# Picking a crystal with a given minimum direct gap from crystals that contain arsenic

This search goes through 12 crystals that contain arsenic to find one with a minimum direct gap of 1.378 eV, within 0.100 eV. The minimum direct gap is calculated for one candidate at a time, using r2SCAN in the unnamed plane-wave code.

Known mean atomic mass of the candidates:

```
candidate,mean atomic mass (u)
Ga4SbAs3 (Cm),78.18
Al4Sb3As (R3m),68.52
AlIn5AsP5 (P3m1),69.24
AlInAsP (R3m),61.92
Al3In5As4P4 (Cm),67.41
Li2TaAsO6 (R3),36.57
Ga4SbAsP2 (Amm2),67.19
Al2AsP (Cm),39.96
K2TaAsO6 (Fm-3m),43.01
LiWAsO6 (Imma),40.19
Ga6AsN5 (P31m),46.94
AlInBAs3 (Cm),62.90
```

To choose among the candidates, we lean on earlier results for crystals that contain arsenic. In those, a higher mean atomic mass mostly came with a smaller minimum direct gap.

1. Our first calculation is for AlIn5AsP5. The result is 0.936 eV.
2. To bring the value up, we choose a crystal with a lower mean atomic mass, namely AlInBAs3 (62.90 u). The result is 0.810 eV.
3. AlInBAs3 does not follow the rule of thumb: its result moved away from the target. So the mean atomic mass is not everything, and we continue. To bring the value up, we choose a crystal with a lower mean atomic mass, namely AlInAsP (61.92 u). The result is 1.302 eV.

This crystal meets the target of 1.378 eV within the tolerance, and the search ends.